## Cd4HgS5 (Imm2): finding the biaxial strain in the (001) plane that gives the wanted volume per atom

The question here is which biaxial strain in the (001) plane gives Cd4HgS5 (Imm2) a volume per atom of 25.8 Å³, within 0.1 Å³. I calculated it with Stillinger-Weber in LAMMPS. I have 0, +1, +2 and +3 % to choose from when setting up runs, and nothing in between.

I started at 0 %, which gives 24.9 Å³.

The result so far is too low. Since stretching a crystal usually gives it more volume, I moved to +1 %, which gives 25.2 Å³.

By a straight line through the two latest results the target lies at about +3.0 %. At +3 %, the closest available, I get 25.8 Å³.

That is close enough to 25.8 Å³, so I ended the search here.